For CsCaF3 (cubic perovskite), I determine with PBE calculations in GPAW the biaxial strain in the (001) plane at which the minimum direct gap comes to 6.664 eV within 0.010 eV. I could only run calculations at 0, +1, +2 and +3 %, so the answer is restricted to these settings.

My first run, at 0 %, gives 6.966 eV. I began at an extreme of the setting range and obtained a value above the target. That left settings on one side only, and I continued with +1 %, which yielded 6.869 eV. A straight line through the last two runs reaches the target at about +3.1 %. The nearest available setting is +3 %, which gives 6.671 eV. This is close enough to 6.664 eV to meet the tolerance, and I stopped there.